We search for the biaxial strain in the (0001) plane at which the volume per atom of InSb (wurtzite) equals 33.153 Å³ within 0.100 Å³, using LDA in VASP. Runs can only be done at -2, -1, 0, +1 and +2 %. Nothing in between is available.

The search begins at 0 %, with a result of 33.690 Å³. We know that stretching a crystal usually gives it more volume. With the value so far too high, the next setting to try is -1 %. It gives 33.200 Å³. This meets the tolerance, which ends the search after two runs.